# Adjusting the Fermi velocity of NbAl2 (I4/mmm) by varying the pressure

The task is to find the pressure at which NbAl2 (I4/mmm) has a Fermi velocity of 4.764 ×10⁵ m/s, allowing a deviation of 0.010 ×10⁵ m/s. To do so, we perform calculations with PW91 in GPAW 26.7.0. It should be mentioned that the crystal structures were taken from an earlier relaxation with PBEsol. In the present case, a calculation can be run at 0, 3, 6 and 9 GPa only.

To begin with, we try 0 GPa, and the result is 4.474 ×10⁵ m/s.

With the first run at an end of the range and its result too low, the remaining candidates lie on one side. 6 GPa is run next and gives 4.674 ×10⁵ m/s.

If we draw a straight line through the last two runs, it meets the target at roughly 8.7 GPa. We therefore take the nearest available setting, 9 GPa, and obtain 4.770 ×10⁵ m/s.

With this result the target is met within the tolerance. In total the search required three runs.